Using PET-OMAD-S in UPET, we seek the biaxial strain in its plane for which the mean nearest-neighbour distance of Ti4Te3SeS4 (single layer) comes to 2.521 Å, allowing a tolerance of 0.001 Å. Runs were possible at 0, +1.2, +2.4 and +4.8 % and at no other settings, which limits the question to these points.

A first calculation at 0 % gives 2.492 Å. The value so far was too low. Because stretching a crystal usually moves its atoms apart, the next run used +2.4 %, which gave 2.507 Å. A linear estimate from the last two runs points to about +4.6 %, so we run at +4.8 %, the closest available setting, and obtain 2.522 Å. This lies within the tolerance, so the search ends here.

Taken together, the runs form the sequence shown in the table below, from first to last.

<table>
<tr><th>strain (%)</th><th>mean nearest-neighbour distance (Å)</th></tr>
<tr><td>0</td><td>2.492</td></tr>
<tr><td>2.4</td><td>2.507</td></tr>
<tr><td>4.8</td><td>2.522</td></tr>
</table>